The question here is which of 11 crystals that contain nitrogen has a band gap of 0.73 eV, to within 0.10 eV. I calculated the band gap of the candidates one after another with SCAN, using GPAW 26.7.0. Before these calculations, I had relaxed all structures with PBE. The candidates and their known mean atomic masses are shown in the table below.

| candidate | mean atomic mass (u) |
|---|---|
| AlGaIn2N4 (P-42m) | 47.8 |
| AlN (zinc blende) | 20.5 |
| WN (zinc blende) | 98.9 |
| Al2GaN3 (Cmcm) | 27.6 |
| InN (wurtzite) | 64.4 |
| HfMo2N3 (P-3m1) | 68.7 |
| MgGeN2 (P3m1) | 31.2 |
| ZnSnN2 (R-3m) | 53.0 |
| ScInN2 (P3m1) | 46.9 |
| NaNO2 (Imm2) | 17.2 |
| TaN (WC type) | 97.5 |

I chose candidates using a trend seen in earlier results for crystals that contain nitrogen: those with a higher mean atomic mass mostly have a smaller band gap.

I started the search with WN, whose band gap came out as 0.00 eV. Since the result is below the target, the next candidate was TaN, with a lower mean atomic mass of 97.5 u. This gave 0.00 eV. The value falls short of the target. I therefore chose a candidate with a lower mean atomic mass, namely HfMo2N3 (68.7 u), and obtained 0.00 eV. That is too low. Moving to a lower mean atomic mass, I calculated ZnSnN2, whose mean atomic mass is 53.0 u, and found 0.79 eV. This agrees with 0.73 eV within the tolerance, so no further candidates needed to be examined.